This section looks at the mean nearest-neighbour distance of AlIn3As4 (P-43m). We look for the share of As replaced by Sb where it equals 2.735 Å, within 0.010 Å. All runs use PBEsol in VASP 6.6.1. The runs are limited to 0, 25, 50, 75 and 100 %.

The first run is at 50 %. It gives 2.609 Å. The result is too low. One run is not enough to show the direction. So we also run at 75 %, which gives 2.640 Å. We moved in the right direction but did not reach the target. So we continue to 100 %. The result is 2.738 Å. This result is within the tolerance. The search took three runs in total. To reach exactly 2.735 Å, interpolation between the runs suggests a setting of about 99.2 %.